Sought: the biaxial strain in the (110) plane that gives TaW3 (Pm-3n) a volume per atom of 16.457 Å³ ± 0.030 Å³. Method: PET-OMAD-S. Program: UPET 0.3.1. Calculations are available only at -2, -1, 0, +1 and +2 %.

The first run, at -2 %, gives 16.103 Å³.

It is known that stretching a crystal usually gives it more volume. As the value so far is too low, the search continued with 0 %. The result was 16.444 Å³.

The deviation from the target 16.457 Å³ is within the tolerance, so the search stops here.